The question for SrSiO3 (cubic perovskite) is which biaxial strain in the (001) plane gives a volume per atom of 9.732 Å³ within 0.008 Å³. Runs with rSCAN in GPAW 26.7.0 settle it. Only the settings -1.5, -1, -0.5 and 0 % can be computed, and the search is restricted to them.

The search begins at 0 %, which gives 9.836 Å³.

So far the result is too high. It is known that stretching a crystal usually gives it more volume. This points to -1 % as the next setting, which yields 9.733 Å³.

The result is close enough to 9.732 Å³, and no further runs are needed.